For GaInSe2 (R3m), which biaxial strain in the (0001) plane brings the density to 5.50 g/cm³, within 0.01 g/cm³? We calculate it with PBE+D3(BJ), using VASP 6.6.1. Only -2.4, -1.6, -0.8 and 0 % are possible settings for a run here.

Run one, at -1.6 %: 5.44 g/cm³. So far the result is too low. The physics helps here: stretching a crystal usually lowers its density. Following that, we run -2.4 % and obtain 5.50 g/cm³. The result matches 5.50 g/cm³ within the tolerance, which ends the search after two runs.